Search over thickness of a film with (100) faces for a target band gap in Li3PSe2S2 (P-42_1m)

We run the unnamed code with r2SCAN at several values of the thickness of a film with (100) faces until the band gap of Li3PSe2S2 (P-42_1m) lies within 0.03 eV of 2.24 eV. A relaxation with PBE precedes these calculations and fixes the structures. We restrict the calculations to the settings 6.2, 9.2, 12.3 and 15.4 Å, since the setup admits no others.

Starting at 15.4 Å, we find 2.15 eV. The first run uses the outermost setting and returns a value that is too low, so every remaining candidate lies on one side of it. The next run uses 12.3 Å and gives 2.25 eV. The result meets the target of 2.24 eV within the tolerance, so the search stops here.